### Screening crystals that contain fluorine for a target band gap

The target was a band gap of 10.0 eV, within 0.3 eV. The candidates were 11 crystals that contain fluorine. I calculated one at a time, with rSCAN in VASP 6.6.1. All crystal structures come from an earlier relaxation with PBEsol. Here are the candidates with their known mean atomic masses:

| candidate | structure | mean atomic mass (u) |
|---|---|---|
| ScNbF8 | Amm2 | 28.98 |
| Ag4Cl3F | P4/mmm | 69.60 |
| Ag2F | CdI2 type | 78.25 |
| KAlAgF5 | Pmmm | 33.62 |
| KMgF3 | cubic perovskite | 24.08 |
| CaHgF4 | Cmmm | 52.78 |
| YF3 | P-3m1 | 36.48 |
| NbTlF8 | Amm2 | 44.93 |
| LiF | rock salt | 12.97 |
| LaPrCF | R3m | 77.71 |
| SnF2 | P4_12_12 | 52.24 |

Earlier results for crystals that contain fluorine show that those with a higher mean atomic mass mostly have a smaller band gap. I used that to pick the next candidate.

The first candidate was CaHgF4. Its band gap came out at 3.1 eV. That is too low, so I picked a crystal with a lower mean atomic mass: LiF, at 12.97 u. It gave 10.2 eV. That matches 10.0 eV within the tolerance. This is the one. It took two runs.